Using r2SCAN in VASP 6.6.1, we search for the strain along [010] under uniaxial stress that gives NiRuWMo (Pmm2) a Fermi velocity of 3.543 ×10⁵ m/s, within 0.007 ×10⁵ m/s. Calculations were possible only at -1.6, -0.8, 0, +0.8 and +1.6 %.

Starting with +1.6 %, we get 3.588 ×10⁵ m/s. Our first run used the outermost setting there is, and the value it gave is too high. That leaves just one side to explore, so we move on to 0 %, which yields 3.545 ×10⁵ m/s. This run, at 0 %, gives 3.545 ×10⁵ m/s and meets the target, so we stop after two runs.